Using PBEsol in PySCF, the effective hole mass of 10 crystals that contain indium is calculated one candidate at a time until one lies within 0.01 mₑ of 0.17 mₑ.

The minimum direct gap of each candidate, known from earlier calculations, is listed below.

\begin{tabular}{lrr}
\hline
candidate & structure & minimum direct gap (eV) \\
\hline
AlInAs2 & P-4m2 & 0.6 \\
InBN2 & P3m1 & 0.9 \\
Al2InSbAs2 & Imm2 & 0.5 \\
YAlInN3 & P3m1 & 1.9 \\
Al3InAs2P2 & P-4m2 & 1.2 \\
Al2InSbAs2 & I-4m2 & 0.6 \\
AlInAsP & Pmm2 & 1.0 \\
Al3InSb2As2 & P-4m2 & 0.8 \\
AlIn3P4 & P-43m & 1.2 \\
AlInP2 & P3m1 & 1.5 \\
\hline
\end{tabular}

Among crystals that contain indium, a larger minimum direct gap has mostly gone with a larger effective hole mass in earlier results, and the search uses this as a guide.

We start with YAlInN3, which gives 0.69 mₑ.

This is too high, so a crystal with a smaller minimum direct gap is next: AlInAs2, with a minimum direct gap of 0.6 eV. It gives 0.11 mₑ.

This is too low, so a crystal with a larger minimum direct gap is next: Al3InSb2As2, with a minimum direct gap of 0.8 eV. It gives 0.14 mₑ.

Joining the last two results by a straight line gives about 1.0 eV as the minimum direct gap for the target. AlInAsP, with 1.0 eV, is nearest among those left and gives 0.17 mₑ.

The crystal matches the target value 0.17 mₑ within the tolerance, which ends the search.